# Locating the strain along [001] under uniaxial stress at which Ba2S3 (I4_1md) attains a target mean nearest-neighbour distance

For Ba2S3 (I4_1md), the strain along [001] under uniaxial stress required for a mean nearest-neighbour distance of 2.6853 Å within 0.0009 Å is located by successive vdW-DF-cx runs in SIESTA. Calculations are available only at the following settings: 0, +1.5, +3 and +4.5 %.

Starting at 0 %, the calculation returns 2.6985 Å. An extreme setting was tried first. Its result was too high, which leaves only the settings on one side of it. Of these, +3 % is run next and gives 2.6882 Å. A linear fit to the two most recent results places the target near +3.8 %. At +4.5 %, the nearest setting available, the result is 2.6837 Å. The target of 2.6853 Å falls between the results of the adjacent settings +3 % and +4.5 %, and neither result lies within the tolerance, so no setting qualifies. The best available is +4.5 %, giving 2.6837 Å. Interpolating linearly gives an estimate of about +4.0 %.